Calculations with PBE in the unnamed code were run on one candidate at a time to find which of 12 crystals of space group P-6m2 had a volume per atom of 16.27 Å³, within 0.50 Å³. Values of mean atomic mass, available in advance for all candidates, are listed here.

| candidate | mean atomic mass (u) |
|---|---|
| Zn3BH3 | 30.0 |
| Si3Ge2 | 45.9 |
| Hf3TiN4 | 79.9 |
| Zn2Ga2O3 | 45.5 |
| C | 12.0 |
| MgTiN | 28.7 |
| BeB | 9.9 |
| Zn | 65.4 |
| In2SiH2 | 51.9 |
| Zr3GeTe4 | 107.1 |
| Be2CN | 11.0 |
| BeSe2 | 55.7 |

Among crystals of space group P-6m2, a higher mean atomic mass had mostly gone with a larger volume per atom in earlier results, and the choice was guided by this.

The search began with Zn2Ga2O3, whose volume per atom came out as 14.53 Å³.

The result was below the target, so the next candidate had a higher mean atomic mass. This was In2SiH2 (51.9 u), which gave 19.62 Å³.

A straight line through the last two results put the target at a mean atomic mass of about 47.7 u. Of the remaining candidates, Si3Ge2 came nearest, with 45.9 u, and it gave 16.54 Å³.

This crystal was accepted as the one sought, which ended the search.